Target: an electron affinity of 5.06 eV for Zr2HfSe6 (R-3), give or take 0.01 eV. The setting to find is the number of layers. Calculations are done with r2SCAN+D3(BJ) in the unnamed plane-wave code. The available settings are 1, 2, 3 and 4 layers. There are no runs at any other setting.

The first run is at 3 layers and gives 5.16 eV. 4 layers next, since the result is too high and a single run shows no direction. It gives 5.18 eV. That took us further off. On the other side, at 2 layers, the result is 5.13 eV. Same direction, one step further: 1 layer, with 5.07 eV. This lies within the tolerance of the target, and the search is done.